## How the shear strain between [001] and [010] can be chosen to give Al4Ga4P7N (Cm) a required mean nearest-neighbour distance

This section shows how the shear strain between [001] and [010] needed for a mean nearest-neighbour distance of 2.2573 Å in Al4Ga4P7N (Cm) can be found by calculation. We accept a deviation of 0.0010 Å and use PBE in Quantum ESPRESSO. The calculations can be carried out only at the following settings: 0, +1.2, +2.4 and +3.6 %.

We begin at +1.2 % and obtain 2.2643 Å. So far the result is too high. To find out which direction lowers it, we try +2.4 % and obtain 2.2575 Å. Since this value is close enough to the target of 2.2573 Å, the search is complete. It took two runs.